The task was to find which of 11 crystals of the CsCl type had a shear modulus of 116.8 GPa, within 1.0 GPa. The shear modulus was calculated with r2SCAN in the unnamed plane-wave code for one candidate at a time. Before the search, the mean nearest-neighbour distance of each candidate was collected from earlier calculations:

<table>
<tr><th>candidate</th><th>mean nearest-neighbour distance (Å)</th></tr>
<tr><td>AlPd</td><td>2.64</td></tr>
<tr><td>GaPd</td><td>2.67</td></tr>
<tr><td>LaZn</td><td>3.25</td></tr>
<tr><td>RuSi</td><td>2.52</td></tr>
<tr><td>CaPd</td><td>3.03</td></tr>
<tr><td>ScRh</td><td>2.78</td></tr>
<tr><td>AuPd</td><td>2.77</td></tr>
<tr><td>LaIn</td><td>3.43</td></tr>
<tr><td>LiLu</td><td>3.14</td></tr>
<tr><td>InPd</td><td>2.83</td></tr>
<tr><td>MgAu</td><td>2.83</td></tr>
</table>

Among crystals of the CsCl type, a larger mean nearest-neighbour distance had mostly come with a lower shear modulus in earlier results, so this trend was followed when picking candidates.

For the first candidate, LaIn, the shear modulus was 22.1 GPa. Because the result was too low, the search turned to a smaller mean nearest-neighbour distance. AlPd, with a mean nearest-neighbour distance of 2.64 Å, gave 58.7 GPa. Since the result was below the target, I moved to a smaller mean nearest-neighbour distance and took RuSi (2.52 Å). This gave 117.2 GPa. This crystal was therefore the one sought, found after three runs.